**Finding the strain along a shortest lattice vector under uniaxial stress that gives ZrHfSe4 (single layer) a chosen film height**

I tried to determine the strain along a shortest lattice vector under uniaxial stress at which ZrHfSe4 (single layer) reaches a film height of 3.298 Å, allowing a deviation of 0.004 Å. All runs were done with CHGNet 0.3.0+D3(BJ) in the chgnet package. I could only run the calculations at -3, -1.5, 0, +1.5 and +3 %.

My first run, at 0 %, gave 3.260 Å. Since the result was too low and a single run did not show the direction, I ran a second calculation at +1.5 %, which gave 3.233 Å. Using the last two runs for a linear estimate, I expected the target at roughly −2.1 %. At −1.5 %, the closest setting I had, the result was 3.286 Å. To go further in the same direction, I ran −3 % next and obtained 3.305 Å. Neither −3 % nor −1.5 % gives a result within the tolerance of the target, although the target of 3.298 Å lies between their results and the two settings are neighbours. The best I could get was 3.305 Å with −3 %. A straight line between the two results reaches the target at roughly −2.4 %.